Calculations with VASP, using r2SCAN+rVV10, are employed to determine the strain along [0001] under uniaxial stress at which the volume per atom of BeO (wurtzite) equals 6.75 Å³ to within 0.01 Å³. Calculations are, however, available only at -3.6, -2.4, -1.2 and 0 %, so the answer must be drawn from these settings alone.

The first run, at 0 %, gives 6.84 Å³. Because stretching a crystal usually gives it more volume, a value that is too high indicates which side of the range to explore. The next run, at -1.2 %, yields 6.78 Å³. The last step went in the right direction but not far enough, so the next run is at -2.4 %, further on. It gives 6.73 Å³. The search ends without success. Settings -2.4 % and -1.2 % are adjacent and bracket the target of 6.75 Å³, yet both results fall outside the tolerance. Of these, -2.4 % comes closest, giving 6.73 Å³, and a straight line between the two results would meet the target at roughly -1.9 %.